The question is which of 13 crystals that contain indium has a band gap of 0.462 eV. A tolerance of 0.050 eV is allowed. Each candidate is calculated one at a time with LDA in GPAW. Before these calculations, the structures had been relaxed with PBEsol.

For every candidate, the mean atomic mass is already known. It is listed below.

```
candidate           mean atomic mass (u)
Cs2InAgCl6 (Fm-3m)                  70.1
AlGaInN3 (Cm)                       42.3
Y2ScInN4 (C2/m)                     49.2
LiMgIn2 (F-43m)                     65.2
Ga2In4Sb3P3 (P3m1)                  88.1
InCoAgAu (I-4m2)                   119.6
AlInO3 (R3)                         38.0
YSc4InN6 (Pm)                       39.0
GaIn2N3 (Cc)                        56.9
InP (zinc blende)                   72.9
AlIn3P4 (P3m1)                      61.9
InCuTe2 (I-42d)                    108.4
AlGa3In2Sb6 (C222)                  99.7
```

Earlier results for crystals that contain indium show a pattern. Those with a higher mean atomic mass mostly have a smaller band gap. This guides the choice.

We start with AlGaInN3. The result is 1.339 eV. This is too high. So a crystal with a higher mean atomic mass comes next. That is InP, with a mean atomic mass of 72.9 u. It gives 0.484 eV. That is the crystal we wanted. The search took two runs.